The aim is to find the strain along [100] under uniaxial stress at which SiGeO4 (Cmmm) has a static permittivity of 14.1, to within 0.1. I use PBE in Quantum ESPRESSO. I can run calculations only at the following settings: -2, -1, 0, +1 and +2 %.

My first run is at -2 %. It gives 13.2.
My first run used the setting at one end of the range, and its result came out too low. That leaves only settings on one side, so I ran -1 % next, which gives 13.4.
The linear estimate from the last two runs is about +2.5 %. I run the closest setting, +2 %, and get 14.8.
The results at -1 % and +2 % bracket the target. I try +1 % in between and get 14.1.
The value is close enough to 14.1, so I end the search after four runs.